In this part we want to find the biaxial strain in the (010) plane at which the mean nearest-neighbour distance of Ga2In3As2P3 (Imm2) reaches 2.433 Å, within 0.002 Å. To answer this we ran calculations with LDA in the unnamed plane-wave code. The runs were limited to -1.5, -0.75, 0, +0.75 and +1.5 %, so no other settings were available to us.

The first run, at 0 %, gives 2.451 Å.
Our current value is too high. From physics we expect that stretching a crystal usually moves its atoms apart. Following that, we chose -1.5 %, and it gave 2.433 Å.
That lies within the tolerance of the target, so no more runs are needed.